Among 16 crystals of two elements, a crystal with a bulk modulus of 52.52 GPa, within 7.00 GPa, was sought by calculating the bulk modulus of one candidate after another with rev-vdW-DF2 in VASP 6.6.1. The volume per atom of each candidate is known from earlier calculations and is listed in the following table.

| candidate | structure | volume per atom (Å³) |
|---|---|---|
| AlCo | CsCl type | 11.4 |
| SiS2 | Ibam | 24.1 |
| PbSe | P6_3mc | 32.0 |
| CoBr2 | CdI2 type | 23.7 |
| AlN | wurtzite | 10.5 |
| WSe2 | P6_3/mmc | 20.6 |
| TiS2 | Pa-3 | 17.8 |
| BN | R3m | 8.8 |
| InN | zinc blende | 15.9 |
| MgGa3 | Cu3Au type | 18.4 |
| TiSe2 | P6_3/mmc | 22.0 |
| NiBr2 | R-3m | 23.3 |
| NiO | rock salt | 8.9 |
| Sb4Se3 | R-3m | 28.2 |
| CoGe | P2_13 | 12.4 |
| GaP | P-6m2 | 23.3 |

Among crystals of two elements, a larger volume per atom has in earlier results mostly gone with a lower bulk modulus, which served as a guide in choosing the next candidate.

Starting with GaP, the calculation gives a bulk modulus of 41.47 GPa. Too low a value calls for a smaller volume per atom, so WSe2, with 20.6 Å³, follows and gives 50.64 GPa. The target is reached by WSe2, whose value is 50.64 GPa.